Runs with PBE in VASP were made to find the biaxial strain in the (001) plane at which Ti2BrN (Pmm2) had a mean nearest-neighbour distance of 2.3097 Å, within 0.0009 Å. Runs were possible only at the following settings: -0.75, 0, +0.75 and +1.5 %.

The first run, at 0 %, gave 2.2967 Å. At this point the result was too low. It is known that stretching a crystal usually moves its atoms apart. The search therefore moved to +1.5 %, which gave 2.3091 Å. This was within the tolerance of the target, and the search ended after two runs.